## Matching a wanted minimum direct gap in SnO2 (rutile) by changing the biaxial strain in the (100) plane

The task is to find the biaxial strain in the (100) plane at which SnO2 (rutile) has a minimum direct gap of 0.956 eV, within 0.020 eV. I use WC calculations in GPAW 26.7.0 for it. I can run the calculations at -0.75, 0, +0.75 and +1.5 % and at no other settings.

The first result, at 0 %, is 0.989 eV. The value lies above the target. To find the direction, I add a run at +1.5 %, which gives 0.841 eV. The target sits between what 0 % and +1.5 % give. I run +0.75 %, between them, which gives 0.912 eV. Although 0.956 eV falls between the results for the neighbouring settings 0 % and +0.75 %, neither of them comes within the tolerance, so the search ends without a match. Of the two, 0 % comes closest with 0.989 eV, and interpolating linearly between them puts the target near +0.32 %.